**Search for a target volume per atom among crystals of space group R-3m**

Among 10 crystals of space group R-3m, we searched for one with a volume per atom of 26.91 Å³ to within 0.80 Å³. Each candidate was calculated in turn with PET-OMat-S as implemented in UPET 0.3.1.

Each candidate is listed below with its known mean atomic mass.

\begin{tabular}{lr}
\hline
candidate & mean atomic mass (u) \\
\hline
FeCo2Ni4 & 58.35 \\
Zr2V3N5 & 40.53 \\
AgSbTe2 & 121.21 \\
Si3Ge3N8 & 29.59 \\
HgPb3Se4 & 142.26 \\
TaCr4C5 & 44.90 \\
Al4CoNiRu2 & 53.46 \\
CoNiRu2 & 79.94 \\
HfCdBi2 & 177.22 \\
Sn5Se4S & 94.15 \\
\hline
\end{tabular}

The search is guided by a trend seen in earlier results for crystals of space group R-3m. In these, a higher mean atomic mass is mostly accompanied by a larger volume per atom.

AgSbTe2 was calculated first and gave a volume per atom of 28.63 Å³.

The last result exceeded the target. We therefore moved to a lower mean atomic mass and calculated CoNiRu2 (79.94 u), obtaining 12.44 Å³.

To raise the result, the next candidate needed a higher mean atomic mass. Sn5Se4S, with 94.15 u, gave 27.19 Å³.

It is therefore the crystal that was looked for. The search required three runs.